The question is which biaxial strain in the (100) plane brings the mean nearest-neighbour distance of Ag2SO4 (Fddd) to 1.7226 Å, within 0.0009 Å. Runs with PET-OMAD-S+D3(BJ) in UPET are used to find it. The search is restricted to -3, -2, -1 and 0 %, since runs are possible at these settings alone.

The initial setting is -2 %. It gives 1.7156 Å. The last result was too low. The correction follows from the fact that stretching a crystal usually moves its atoms apart. The next run was made at -1 %. This gave 1.7223 Å. This result lies within the tolerance, so the search ends here.